**Adjusting strain along [11-20] under uniaxial stress to reach a target maximum zone-centre phonon frequency without LO shift for SiGe (R-3m)**

At which strain along [11-20] under uniaxial stress does the maximum zone-centre phonon frequency without LO shift of SiGe (R-3m) equal 472.1 cm⁻¹, within 0.4 cm⁻¹? PBEsol calculations in GPAW 26.7.0 are used to answer this. Runs are available at 0, +1, +2 and +3 % and at no intermediate or further settings.

A first run at 0 % results in 480.7 cm⁻¹. With the first run at the edge of the range giving too high a value, the search could only move in one direction. +2 % was therefore used next and gave 476.2 cm⁻¹. The straight line through the two most recent results crosses the target at about +3.8 %. At +3 %, the nearest setting available, the result is 472.0 cm⁻¹. The target is reached at +3 %, where the value is 472.0 cm⁻¹.